Which of the films with (001) faces that contain niobium has the required density of states near the Fermi level?

Which of 17 films with (001) faces that contain niobium has a density of states near the Fermi level of 1.19 states/eV per atom, to within 0.03 states/eV per atom? The density of states near the Fermi level is calculated with PBEsol in Quantum ESPRESSO, one candidate at a time. We begin with the mean nearest-neighbour distance of each candidate, known from previous calculations and set out below.

```json
[
  {"candidate": "ZrNbP(001)", "crystal structure": "Pnma", "film": "16.5 Å", "mean nearest-neighbour distance (Å)": 2.57},
  {"candidate": "Nb2Mo3(001)", "crystal structure": "–", "film": "8 Å, Nb at the surface", "mean nearest-neighbour distance (Å)": 2.69},
  {"candidate": "Nb3W3Si8Ge4(001)", "crystal structure": "–", "film": "12 Å, Ge at the surface", "mean nearest-neighbour distance (Å)": 2.60},
  {"candidate": "NbAl2(001)", "crystal structure": "–", "film": "12 Å, Nb at the surface", "mean nearest-neighbour distance (Å)": 2.81},
  {"candidate": "Nb2W(001)", "crystal structure": "Fmmm", "film": "6.9 Å", "mean nearest-neighbour distance (Å)": 2.73},
  {"candidate": "NbSi2(001)", "crystal structure": "I4/mmm", "film": "12.3 Å", "mean nearest-neighbour distance (Å)": 2.57},
  {"candidate": "Ta2NbC3(001)", "crystal structure": "I4/mmm", "film": "13.4 Å", "mean nearest-neighbour distance (Å)": 2.17},
  {"candidate": "NbWSi4(001)", "crystal structure": "–", "film": "12 Å, Si at the surface", "mean nearest-neighbour distance (Å)": 2.55},
  {"candidate": "Nb3Au2(001)", "crystal structure": "I4/mmm", "film": "22.7 Å", "mean nearest-neighbour distance (Å)": 2.82},
  {"candidate": "NbC(001)", "crystal structure": "rock salt", "film": "8.9 Å", "mean nearest-neighbour distance (Å)": 2.13},
  {"candidate": "Nb3CN2(001)", "crystal structure": "Immm", "film": "9.4 Å", "mean nearest-neighbour distance (Å)": 2.12},
  {"candidate": "Nb3Zn2(001)", "crystal structure": "–", "film": "8 Å, Zn at the surface", "mean nearest-neighbour distance (Å)": 2.78},
  {"candidate": "Ti4NbN5(001)", "crystal structure": "Immm", "film": "22.6 Å", "mean nearest-neighbour distance (Å)": 2.07},
  {"candidate": "NbPS(001)", "crystal structure": "Immm", "film": "17.8 Å", "mean nearest-neighbour distance (Å)": 2.44},
  {"candidate": "HfNb2CN2(001)", "crystal structure": "Immm", "film": "4.7 Å", "mean nearest-neighbour distance (Å)": 2.16},
  {"candidate": "Nb(001)", "crystal structure": "bcc", "film": "11.4 Å", "mean nearest-neighbour distance (Å)": 2.77},
  {"candidate": "NbO2(001)", "crystal structure": "C2/m", "film": "18.9 Å", "mean nearest-neighbour distance (Å)": 1.92}
]
```

In earlier results for films with (001) faces that contain niobium, those with a larger mean nearest-neighbour distance have mostly had a higher density of states near the Fermi level, so we choose candidates with this in mind.

1. The search opens with NbO2(001), which gives 0.38 states/eV per atom.
2. The target has not been reached, and so the next choice is Nb(001), with a larger mean nearest-neighbour distance (2.77 Å). This gives 1.20 states/eV per atom.

This is the crystal that meets the target of 1.19 states/eV per atom, and we stop after two runs.